## Searching films with (100) faces for a chosen work function

This page tracks a search among 11 films with (100) faces. The goal is a work function of 5.3 eV, give or take 0.1 eV. Candidates are calculated one by one with PBE in GPAW.

We already have mean nearest-neighbour distances for all candidates from earlier calculations. They are listed below.

```
candidate	crystal structure	film	mean nearest-neighbour distance (Å)
Ir2B3(100)	C2/m	15.7 Å	1.98
TiSiGe(100)	Fdd2	4.9 Å	2.38
Na2Au3(100)	Immm	7.1 Å	2.84
VW(100)	Cmmm	10.8 Å	2.59
WMoC2(100)	Imm2	8.8 Å	2.13
CoCu(100)	C2/m	16.5 Å	2.45
W5Si5Ge3Sn2(100)	–	8 Å, Sn at the surface	2.61
PdPtF8(100)	C2	10.1 Å	1.92
Ti2SiSn(100)	Pmn2_1	3.8 Å	2.63
CuSeS(100)	Pca2_1	6.0 Å	2.29
HfSi2(100)	Fddd	3.8 Å	2.53
```

For films with (100) faces, earlier results link mean nearest-neighbour distance and work function. As the mean nearest-neighbour distance rises, the work function usually falls. The choice follows that link.

First up is Na2Au3(100), with a work function of 4.0 eV. The value falls short. HfSi2(100) has a smaller mean nearest-neighbour distance, namely 2.53 Å. We calculate it and get 3.7 eV. HfSi2(100) went the wrong way. The mean nearest-neighbour distance alone does not decide the outcome. Since the value is too low, we look for a smaller mean nearest-neighbour distance. WMoC2(100) has 2.13 Å. It gives 4.5 eV. Below target. The next choice is Ir2B3(100), with a smaller mean nearest-neighbour distance of 1.98 Å. Its result is 5.3 eV. The result is close enough to the target. So this crystal is the one we wanted.